Goal: an ionisation energy of 5.257 eV ± 0.060 eV among 8 films with (11-20) faces. Candidates are calculated one by one (RPBE, Quantum ESPRESSO). The crystal structures were relaxed beforehand with PBEsol. The table lists the band gap of every candidate, as known from earlier calculations.

| candidate | crystal structure | film | band gap (eV) |
|---|---|---|---|
| AlSb(11-20) | wurtzite | 10.9 Å | 1.1 |
| Al2O3(11-20) | R-3 | 9.6 Å | 3.8 |
| Zn4CdS5(11-20) | R3m | 7.7 Å | 2.5 |
| InAlSb2(11-20) | P3m1 | 11.2 Å | 0.9 |
| GeTe(11-20) | – | 10 Å, Ge at the surface | 0.5 |
| Ge3Pb2Te5(11-20) | – | 10 Å, Pb at the surface | 0.2 |
| MgZnO2(11-20) | R3m | 9.7 Å | 2.1 |
| AlGaAsN(11-20) | P3m1 | 7.0 Å | 1.0 |

Among films with (11-20) faces, a larger band gap has mostly gone with a higher ionisation energy in earlier results, and the choice follows this.

The first candidate is Al2O3(11-20), with an ionisation energy of 7.167 eV.

Too high, hence AlSb(11-20), with band gap 1.1 eV, which is smaller. It gives 4.896 eV.

The result is too low. MgZnO2(11-20), with the larger band gap of 2.1 eV, follows and gives 5.369 eV.

After three runs, the search ends without a match for 5.257 eV. By the results and the guiding rule, the band gap should fall between 1.1 eV and 2.1 eV. No untried candidate has a band gap there. The nearest result was that of MgZnO2(11-20), at 5.369 eV.